The aim is to find the strain along [001] under uniaxial stress that brings the transverse strain of Cu3Ag3Sn2 (Pm) to 0.29 %, to within 0.06 %. Calculations use PET-OMat-S in UPET. We can run at -1.6, -0.8, +0.8 and +1.6 % only.

A first run at -1.6 % returns 0.63 %.

It is known that a crystal that is stretched in one direction usually shrinks across it. As the current value is too high, the search moves to -0.8 % and obtains 0.31 %. The target of 0.29 % is thus met within the tolerance after two runs.